Calculations with GFN1-xTB in tblite 0.8.0 are used to find the share of Br replaced by Cl at which AgBr (zinc blende) has a density of 4.65 g/cm³, within 0.03 g/cm³. Runs are available only at the following settings: 0, 25, 50, 75 and 100 %.

A first calculation at 75 % gives 4.48 g/cm³.

This is too low, and one run does not show which way to go. A second run at 25 % gives 4.79 g/cm³.

The linear estimate from the last two runs is about 48 %. The run at 50 %, the closest available setting, gives 4.64 g/cm³.

That lies within the tolerance, which ends the search.